To find a crystal with an effective electron mass of 0.11 mₑ, within 0.02 mₑ, candidates from a set of 10 crystals that contain bismuth are calculated one by one. The calculations use PBE+D3(BJ) in VASP 6.6.1.

Listed below is the minimum direct gap for each candidate, known from calculations carried out earlier.

```
candidate      structure  minimum direct gap (eV)
LaBiO3              Pmm2                    1.759
Bi4BrCl3O4          Amm2                    2.527
AuBiBr4             Cmmm                    0.530
Bi2IClO2          Pmn2_1                    2.126
BiClO             P4/nmm                    2.950
Bi2Sb2Te2Se3S         Pm                    0.556
Bi3SbS6              R3m                    0.442
Hg3Bi2S2Cl8         C2/m                    2.997
BiSbTeSe2           P2/m                    0.321
CuBiCl4             C2/m                    0.678
```

Among crystals that contain bismuth, earlier results suggest that a larger minimum direct gap mostly goes with a larger effective electron mass. The search uses this to choose the next candidate. The first candidate is Bi3SbS6, and its effective electron mass comes out as 0.21 mₑ. The last result is too high, so a crystal with a smaller minimum direct gap is next: BiSbTeSe2, whose minimum direct gap is 0.321 eV. It gives 0.11 mₑ. The search stops here, since this crystal is the one that was looked for.